Target: a volume per atom of 15.188 Å³ for Al2Pt (I4/mmm), within 0.040 Å³. Setting varied: biaxial strain in the (001) plane. Method: PET-OMat-S in UPET. Only the settings -3, -2, -1 and 0 % can be used here, so any value in between has to be judged from these runs.

A first calculation at 0 % returns 15.317 Å³. At this point the result is too high. It is known that stretching a crystal usually gives it more volume. Following that, the next run uses -1 %, and the value there is 15.103 Å³. Between the neighbouring settings -1 % and 0 % the result passes through the target of 15.188 Å³, but neither setting lands inside the tolerance. The best available is -1 %, giving 15.103 Å³. A straight-line estimate places the crossing near -0.6 %.